We look for the strain along [001] under uniaxial stress that brings the mean nearest-neighbour distance of VRh3 (Cu3Au type) to 2.632 Å within 0.001 Å, using LDA in VASP. Only 0, +0.8, +1.6 and +2.4 % are available as settings for the runs.

At 0 %, the first calculation yields 2.638 Å. We start at the end of the available settings, and the value comes out too high. The remaining settings all lie on one side, so we take +1.6 % next and find 2.626 Å. Through the last two results, a straight line hits the target near +0.80 %. At +0.8 %, the nearest setting we can use, we get 2.632 Å. This matches the target 2.632 Å within the tolerance, so no further run is needed. The search uses three runs.